Goal: find the biaxial strain in the (001) plane at which the band gap of Na2SO4 (Fddd) reaches 4.818 eV, within 0.010 eV. Calculations with PBEsol in GPAW 26.7.0 answer this. Runs are possible only at 0, +1.5, +3 and +4.5 %.

Starting at 0 %: 5.104 eV. The first run used an extreme setting and gave a value that is too high, so only settings on one side remain. Next is +1.5 %, which gives 5.001 eV. By a straight line through the last two points, the target lies at about +4.2 %. The run at +4.5 %, the closest setting available, gives 4.813 eV. Target reached within the tolerance after three runs, so no further runs are needed.

Runs described so far, listed in the order made:

```
strain (%)  band gap (eV)
0                   5.104
1.5                 5.001
4.5                 4.813
```